I looked for a crystal among 13 crystals that contain oxygen whose minimum direct gap is 2.32 eV, allowing 0.07 eV either way, using PBEsol in Quantum ESPRESSO on one candidate at a time.

I list the mean nearest-neighbour distance of each candidate here, as known from earlier calculations.

| candidate | mean nearest-neighbour distance (Å) |
|---|---|
| Bi2O3 (P-3m1) | 2.3777 |
| BaSrPb2O6 (Imm2) | 2.2470 |
| MgTa2O6 (P4_2/mnm) | 1.9839 |
| Li6PClO5 (F-43m) | 1.8516 |
| ScInO3 (P6_3/mmc) | 2.0777 |
| MgSnO2 (P2_1/m) | 2.0357 |
| Cs3VO4 (I-42m) | 2.1632 |
| Ba3TiAl2O8 (Cm) | 1.9735 |
| Na2TaNbO6 (Fm-3m) | 2.1356 |
| CsNO3 (R3m) | 1.6285 |
| MgZn3O4 (R-3m) | 2.1209 |
| TlTcO4 (I4_1/a) | 1.9076 |
| LaYMgO4 (I4mm) | 2.0640 |

I rely on a trend seen in earlier results for crystals that contain oxygen: those with a larger mean nearest-neighbour distance mostly have a smaller minimum direct gap. My first calculation is for Ba3TiAl2O8. The result is 2.42 eV. The result is too high. Next is MgTa2O6, whose mean nearest-neighbour distance is larger at 1.9839 Å, and it gives 2.98 eV. With MgTa2O6 the value went the wrong way, contrary to the rule of thumb. The mean nearest-neighbour distance alone does not decide it, and I go on. To bring the value down I go to a larger mean nearest-neighbour distance: ScInO3 at 2.0777 Å gives 2.35 eV. That matches the target of 2.32 eV, so the search ends here after three runs.